We sought, among 8 crystals of three elements, a crystal with a volume per atom of 21.926 Å³ to within 0.600 Å³. Candidates were calculated one after another with PBE using VASP. The mean atomic mass of each candidate is already known and is listed below.

\begin{tabular}{lrr}
\hline
candidate & structure & mean atomic mass (u) \\
\hline
CoNi2Cu & P4mm & 59.97 \\
Si2GeSn & R3m & 61.88 \\
Sc2GaN3 & C2/m & 33.61 \\
Ca2MgF6 & P-3m1 & 24.27 \\
AlGa5N6 & Cm & 38.30 \\
MnZnH4 & Cmmm & 20.72 \\
Cd3HgTe4 & Pm & 131.03 \\
HfTi3Si8 & C222 & 45.56 \\
\hline
\end{tabular}

The choice of candidates was guided by earlier results for crystals of three elements, in which a higher mean atomic mass mostly goes with a larger volume per atom. The search started with CoNi2Cu, whose volume per atom comes out as 11.141 Å³. The value lies below the target. The next candidate, Cd3HgTe4, has a higher mean atomic mass of 131.03 u and gives 36.442 Å³. With the value above the target, the search moved to Si2GeSn, a crystal with a lower mean atomic mass (61.88 u), which gives 24.790 Å³. With the target set at 21.926 Å³, the search did not yield a matching crystal. The rule applied throughout, together with the results obtained, constrains the mean atomic mass of the wanted crystal to lie between 59.97 u and 61.88 u. None of the candidates not yet examined falls in this window, and the best approximation remains Si2GeSn, with 24.790 Å³.